# Screening phosphorus-doped crystals for a target substitution energy

10 phosphorus-doped crystals are candidates. Goal: substitution energy 6.543 eV within 0.300 eV. The substitution energy of each is computed in turn with r2SCAN in the unnamed plane-wave code.

Change in volume per atom from earlier calculations, by candidate:

```
candidate,crystal structure,defect,change in volume (%)
Si3GeSn2C4,R3m,"P-doped, cell of 30 atoms",3.604
La6Bi3SbAs2,C2/m,"P-doped, cell of 36 atoms",-1.323
Si5Pb3,Pmm2,"P-doped, cell of 32 atoms",0.776
Si2GeC,P3m1,"P-doped, cell of 48 atoms",2.623
Ba3SnO,Pm-3m,"P-doped, cell of 35 atoms",-1.488
Sr2TiO4,I4/mmm,"P-doped, cell of 35 atoms",6.107
BaAl2Se2S2,Cccm,"P-doped, cell of 28 atoms",0.397
MgMoO4,C2/m,"P-doped, cell of 48 atoms",4.730
NaCrS2,R-3m,"P-doped, cell of 28 atoms",0.383
Mo6C5,C2/m,"P-doped, cell of 33 atoms",3.708
```

Among phosphorus-doped crystals, a larger change in volume per atom mostly goes with a higher substitution energy, according to earlier results. The search uses this.

1. P-doped Mo6C5 is calculated first: 0.794 eV.
2. That is too low. Next comes a crystal with a larger change in volume per atom: P-doped Sr2TiO4, at 6.107 %. It gives 8.581 eV.
3. Linear estimate: target at change in volume per atom ≈ 5.479 %. The closest remaining candidate, P-doped MgMoO4 at 4.730 %, gives 7.582 eV.

No remaining candidate has a change in volume per atom between 3.708 % and 4.730 %, the range implied by the results so far and by the search rule. The search therefore ends without a match. Closest value: 7.582 eV, for P-doped MgMoO4.